We search for the biaxial strain in the (0001) plane that brings the band gap of ScInN2 (R-3m) to 1.10 eV within 0.01 eV, using PBE in Quantum ESPRESSO. The setup permits calculations at -0.5, 0, +0.5 and +1 % and at no other settings.

The first run, at 0 %, gives 1.04 eV. Too low. Since one point does not fix the direction, a second run at +0.5 % follows and yields 1.07 eV. A linear estimate from the last two results points to roughly +1.00 %, so the next run goes to +1 %, the closest available setting, and returns 1.11 eV. This is close enough to 1.10 eV to meet the tolerance, so no further runs follow.